Selecting a crystal by bulk modulus from among crystals of space group Pm that contain lead

The aim is to find, among 10 crystals of space group Pm that contain lead, one with a bulk modulus of 53.88 GPa within 3.00 GPa. Candidates are calculated one by one using SevenNet-l3i5 in SevenNet 0.13.0. For reference, the table below lists the formation energy of every candidate, taken from earlier calculations.

| candidate | formation energy (eV/atom) |
|---|---|
| Si3Sn2Pb3 | 0.34 |
| SrZrSnPbO6 | -2.30 |
| Ni3PtSi2Pb2 | -0.29 |
| SrZrHfPbO6 | -2.89 |
| SrPbS2O6 | -1.74 |
| NbSi2Ge4Pb | 0.18 |
| ZrNb2Pb3O9 | -2.08 |
| Si5Sn2Pb | 0.27 |
| Zn2Pb2Se3S | -0.57 |
| Mg3PbTe2Se2 | -0.85 |

The search draws on a trend seen in earlier results for crystals of space group Pm that contain lead, where a higher formation energy mostly comes with a lower bulk modulus. We begin with Ni3PtSi2Pb2, which gives 84.68 GPa. Since the value is too high, Si3Sn2Pb3 is tried next because of its higher formation energy of 0.34 eV/atom. Its result is 39.88 GPa. A straight line through the last two results puts the target at a formation energy of about 0.14 eV/atom. Of the remaining candidates, NbSi2Ge4Pb comes closest (0.18 eV/atom), and it gives 58.87 GPa. As the value exceeds the target, a crystal with a higher formation energy is chosen next. This is Si5Sn2Pb, at 0.27 eV/atom, and the result is 53.22 GPa. With 53.22 GPa, Si5Sn2Pb is within tolerance of the target. In total, four runs were needed.